## Search among crystals of space group I-42m for a set maximum zone-centre phonon frequency without LO shift

Target: a maximum zone-centre phonon frequency without LO shift of 848.5 cm⁻¹, within 20.0 cm⁻¹, for one of 13 crystals of space group I-42m. Calculations are done one at a time with MACE-MPA-0 in MACE 0.3.16. From previous calculations, the volume per atom of each candidate is listed below.

| candidate | volume per atom (Å³) |
|---|---|
| NaLaGe2O6 | 11.06 |
| Zn3CdO4 | 13.42 |
| KScNb2O6 | 12.53 |
| Al4AsP3 | 21.28 |
| NiSn3P4 | 22.93 |
| Cu3BiTe4 | 29.49 |
| NaLaSn2O6 | 13.27 |
| ZrHf2NbO8 | 11.38 |
| LiMg2InS4 | 23.23 |
| HfAl2PbO6 | 10.71 |
| LuScAl2O6 | 9.74 |
| SrLaNb2O6 | 13.39 |
| CsLaSn2O6 | 14.41 |

Guide for the choice: in earlier results for crystals of space group I-42m, a larger volume per atom mostly comes with a lower maximum zone-centre phonon frequency without LO shift.

1. The first calculation, for NiSn3P4, gives 319.1 cm⁻¹.
2. The result lies below the target. The next candidate therefore has a smaller volume per atom: LuScAl2O6, at 9.74 Å³, which gives 835.1 cm⁻¹.

This is the crystal that was looked for, so the search stops here.